Selection from crystals that contain silicon by formation energy

The aim is to identify, among 10 crystals that contain silicon, one with a formation energy of 0.2130 eV/atom (within 0.0300 eV/atom), calculating candidates one after another with rev-vdW-DF2 in CP2K. For reference, the table below lists the mean nearest-neighbour distance of all candidates, taken from earlier calculations.

| candidate | structure | mean nearest-neighbour distance (Å) |
|---|---|---|
| Nb2Mo2Si7Ge | P4mm | 2.6449 |
| RuMoSi | half-Heusler | 2.5146 |
| SiH2Se | P4/mmm | 1.8715 |
| SnGeSiC | P3m1 | 2.2021 |
| Si3GeSnC | Cm | 2.1503 |
| SiSnPbC | R3m | 2.2779 |
| Si7GeSn2 | R3m | 2.4150 |
| TaSiC2 | Pmm2 | 1.8218 |
| Nb5Pt3Si8 | Pm | 2.4970 |
| Si5GeC4 | I-4 | 1.9589 |

Earlier results for crystals that contain silicon show that those with a larger mean nearest-neighbour distance mostly have a lower formation energy. This trend guided the choice of candidates. To begin, Nb2Mo2Si7Ge is taken, giving a formation energy of −0.3532 eV/atom. Below target. Next is Si3GeSnC, chosen for its smaller mean nearest-neighbour distance (2.1503 Å), with the result 0.4033 eV/atom. The linear estimate based on the last two results is a mean nearest-neighbour distance of about 2.2747 Å. Of the candidates not yet calculated, SiSnPbC (2.2779 Å) lies nearest and yields 0.2262 eV/atom. This crystal is therefore the one sought, and the search ends here.